The question is at what biaxial strain in the (0001) plane the density of Pb4TeSe2S (R3m) reaches 7.829 g/cm³, to within 0.008 g/cm³. It is answered by calculations with PBE in VASP 6.6.1. Runs can only be done at -1, -0.5, 0, +0.5 and +1 %. Nothing in between is available.

At +1 % the calculation returns 7.720 g/cm³.

Because stretching a crystal usually lowers its density, and the current value is too low, 0 % is the setting to try next. It gives 7.795 g/cm³.

On a straight line through the last two results, the target would lie at about -0.45 %. The nearest setting to hand is -0.5 %. It gives 7.834 g/cm³.

That is within the tolerance of the target, so the search stops here after three runs.

The runs above are tabulated here in the sequence they were done.

```
strain (%)  density (g/cm³)
1                     7.720
0                     7.795
-0.5                  7.834
```